The task: find the thickness of a film with (11-20) faces at which MgZnCdO3 (P3m1) has a band gap of 1.489 eV, give or take 0.020 eV. Each trial is a PBE calculation run in Quantum ESPRESSO 7.5. Only the settings 5, 6.7, 8.4 and 10.1 Å are open to us, so we work with these.

Run one is at 6.7 Å and yields 1.353 eV.
The result falls short, and we do not yet know which way to move. Trying 10.1 Å gives 1.123 eV.
Since the last step took us further from the target, we go the other way to 5 Å. This gives 1.491 eV.
That is within the tolerance of the target, so no further runs are needed.